## Finding the strain along [001] under uniaxial stress that gives Hf2NbN3 (I4/mmm) a target transverse strain

The aim is to find the strain along [001] under uniaxial stress that brings the transverse strain of Hf2NbN3 (I4/mmm) to −0.29 %, within 0.06 %. Each run is a MACE-MPA-0 calculation in MACE 0.3.16. For reference, the available settings are -2.4, -1.2, +1.2 and +2.4 %, and no others.

At −1.2 %, the first calculation yields 0.29 %.

The current value is too high. From physics, a crystal that is stretched in one direction usually shrinks across it, so the search steps to +1.2 %. This gives −0.27 %. This falls within the tolerance, so the search is complete.